Which of 10 crystals that contain carbon has a density of 11.958 g/cm³, within 0.300 g/cm³? The density is calculated for one candidate at a time with PBEsol in VASP. The mean atomic mass of each candidate is already known and is listed below.

| candidate | structure | mean atomic mass (u) |
|---|---|---|
| La3AlC | Pm-3m | 91.14 |
| GeCO4 | F-43m | 24.77 |
| Ca2Ag2TeC | P-6m2 | 72.58 |
| Ta5C6 | P6_3/mcm | 88.80 |
| TaNbVC3 | Imm2 | 60.14 |
| LuRh3C | Pm-3m | 99.14 |
| TaNbCN | P4/mmm | 74.97 |
| NbCd2C2 | Imm2 | 68.35 |
| MnCrB7C | Pm | 19.46 |
| Co4BC | Fdd2 | 43.09 |

For crystals that contain carbon, earlier results suggest that the mean atomic mass and the density mostly rise together. Candidates with a higher mean atomic mass are therefore expected to have a higher density. Candidate 1 is GeCO4, giving 2.749 g/cm³. Since the value is too low, the next crystal should have a higher mean atomic mass. The choice is LuRh3C, at 99.14 u, and it yields 12.057 g/cm³. The result matches the target of 11.958 g/cm³ within the tolerance, and this crystal is the one sought. The search ends after two runs.